# Screening crystals that contain silver by band gap

Target: band gap of 3.40 eV ± 0.20 eV among 9 crystals that contain silver. Candidates are calculated one by one with rSCAN in GPAW. Before the calculations, each structure was relaxed using PBEsol.

Candidates with their known mean atomic mass:

```
candidate   structure  mean atomic mass (u)
InAg3      Cu3Au type                109.61
KAgB2H8          P3m1                 14.72
AgRh           P4/mmm                105.39
LiAgB2H8         P3m1                 12.04
AlAg          WC type                 67.43
HfAgGe         I4/mmm                119.66
AlAgTe2         I-42d                 97.51
NaAgF2           R-3m                 42.21
NaAgB2H8         P3m1                 13.38
```

In earlier results for crystals that contain silver, mean atomic mass and band gap mostly move in opposite directions: a higher mean atomic mass goes with a smaller band gap. The next candidate is chosen on that basis.

Starting with AlAg: 0.00 eV. The result is too low. Moving to a lower mean atomic mass, NaAgB2H8 at 13.38 u gives 3.77 eV. Linear estimate: target near mean atomic mass 18.68 u. KAgB2H8, at 14.72 u, is closest among those left and gives 3.49 eV. This crystal matches the target within the tolerance, which ends the search after three runs.